**Selecting among films that contain lead by electron affinity**

The search covers 13 films that contain lead and stops at one whose electron affinity is 7.2 eV, within 0.1 eV. Calculations use r2SCAN in VASP 6.6.1, one candidate per run.

Earlier calculations give the band gap of each candidate, listed below.

| candidate | crystal structure | film | band gap (eV) |
|---|---|---|---|
| PbClF(11-20) | P6_3/mmc | 6.4 Å | 3.771 |
| HgPbS2(11-20) | R3m | 8.2 Å | 1.661 |
| Sn2Pb3Se4S(11-20) | R3m | 8.5 Å | 1.190 |
| Sn4PbSe5(110) | I4/mmm | 12.0 Å | 0.823 |
| ZnPbSeS(10-10) | P6_3mc | 10.2 Å | 1.438 |
| Pb4Te2SeS(010) | C2/m | 4.4 Å | 1.691 |
| MgPb3S4(10-10) | R-3m | 3.5 Å | 0.464 |
| PbO2(110) | rutile | 10.6 Å | 0.218 |
| MgPbSe2(11-20) | R-3m | 6.1 Å | 0.503 |
| PbSO3(010) | P2_1/m | 5.3 Å | 3.820 |
| CdPb4Te4S(11-20) | R3m | 8.8 Å | 1.313 |
| ZnPbS2(11-20) | R3m | 7.8 Å | 2.015 |
| MgPbTeSe(11-20) | R3m | 6.4 Å | 0.998 |

In films that contain lead, the electron affinity is mostly smaller when the band gap is larger, as earlier results show. The search uses this trend to pick candidates.

The search starts with CdPb4Te4S(11-20), which gives 3.7 eV.

To raise the result, the search moves to a smaller band gap, choosing PbO2(110) (0.218 eV). Its result is 7.2 eV.

This crystal meets the target of 7.2 eV, found after two runs.